Finding the pressure at which ZnS (R3m) reaches a target lattice parameter c

The goal is a lattice parameter c of 45.081 Å for ZnS (R3m), within 0.070 Å, by adjusting the pressure. The runs below were done with PBEsol in the unnamed code. The set of settings is fixed at 0, 3, 6 and 9 GPa, and runs outside that set are not possible.

I started at 0 GPa, which gives 46.453 Å. Here it helps to recall that pressure usually shortens the lattice parameters. The value is currently too high, so the next run uses 6 GPa and gives 45.479 Å. From a straight line through the two most recent results, the target should be at about 8.5 GPa. The run at 9 GPa, as close as possible to that, gives 45.090 Å. That counts as a match for the target, and the search is finished after three runs.